Search over 15 crystals that contain aluminium for a transverse speed of sound of 2.068 km/s, within 0.100 km/s. Method: PET-OMAD-S. Program: UPET 0.3.1. One candidate per run.

The mean atomic mass is known for all candidates and is given here.

```
candidate,mean atomic mass (u)
Al2GaInSb4 (Pm),90.7
ScAlGa2N4 (Cmmm),33.4
Sc3Ta3AlGaN2 (Amm2),80.2
Al5Mo (P6_322),38.5
Al8RuOs3 (Immm),74.0
InAlN2 (R3m),42.5
Al2Ga5In3Sb10 (Pm),98.2
AlRu2Mo (Heusler),81.3
Al6Cu2Ir (P2/m),53.5
Al2CuAgS4 (I-4),44.2
Zr3Hf3Al6C10 (P-3m1),49.6
ScAlGaN3 (I4mm),30.6
YSc2AlN4 (P2/m),32.7
ZnAl4CdSe8 (C2),65.5
BaAl4 (I4/mmm),49.1
```

For crystals that contain aluminium, earlier results indicate that the transverse speed of sound is mostly lower where the mean atomic mass is higher. The search uses this to decide which candidate to try. The first candidate is Zr3Hf3Al6C10. Its transverse speed of sound is 4.614 km/s. That is too high. So the next candidate has a higher mean atomic mass: Al2Ga5In3Sb10, with 98.2 u. It gives 2.117 km/s. That matches 2.068 km/s. Search done after two runs.